**Search over biaxial strain in the (0001) plane for a target band gap in AlGa3O6 (R3)**

For AlGa3O6 (R3), we searched for the biaxial strain in the (0001) plane at which the band gap equals 3.95 eV to within 0.03 eV, using r2SCAN as implemented in VASP 6.6.1. The setting can take only the values 0, +1, +2 and +3 %, and no other values were available for the calculations.

We started at +3 %, which gives 3.52 eV. Because the first run was made at an extreme setting and its value came out too low, the search can move in one direction only. With +2 %, the result is 3.74 eV.

A straight line through the last two runs reaches the target at about +1.0 %. The nearest available setting is +1 %, which gives 3.94 eV. With this, the target of 3.95 eV is met within the tolerance, and the search is finished after three runs.

All of the runs described in this section are summarized below, in the sequence in which they were performed.

```
strain (%)  band gap (eV)
3                    3.52
2                    3.74
1                    3.94
```